The task is to determine the share of S replaced by Te that brings the lattice parameter a of NbW3Se4S4 (single layer) to 6.740 Å within 0.030 Å. All runs use SevenNet-l3i5 in SevenNet. Runs are available only at the following settings: 0, 25, 50, 75 and 100 %.

Run 1 at 75 %: 6.848 Å. The result is above the target. A second run at 100 % is needed to see which way to go, and it gives 6.925 Å. The last two runs, joined by a straight line, give an estimate of about 40 %. The next run is at 50 %, the nearest setting available, and gives 6.796 Å. From a straight line through the two latest results, the target falls at roughly 28 %. The closest available setting is 25 %. It yields 6.638 Å. The results for the adjacent settings 25 % and 50 % enclose 6.740 Å, yet each lies outside the tolerance. The closest result belongs to 50 % and amounts to 6.796 Å. Joining the two results by a straight line gives an estimate of about 41 % for the target.

The runs are summarized below in the sequence in which they were carried out.

| share replaced (%) | a (Å) |
|---|---|
| 75 | 6.848 |
| 100 | 6.925 |
| 50 | 6.796 |
| 25 | 6.638 |